### Finding the thickness of a film with (11-20) faces that gives TaN (WC type) a set mean nearest-neighbour distance

Find, with PBEsol in Quantum ESPRESSO, the thickness of a film with (11-20) faces that gives TaN (WC type) a mean nearest-neighbour distance of 2.1338 Å within 0.0030 Å. The calculations can be run at 5.9, 7.3, 8.8 and 10.2 Å and at no other setting.

The first run, at 10.2 Å, gives 2.1547 Å.

Since the first run, at an end setting, already gave a value that is too high, only one side is left. Next: 8.8 Å, giving 2.1437 Å.

The trend is right but too small, so 5.9 Å follows and gives 2.1019 Å.

Bracketed by 5.9 Å and 8.8 Å, the target is sought at 7.3 Å, which gives 2.1326 Å.

This is within the tolerance of the target, so the search ends.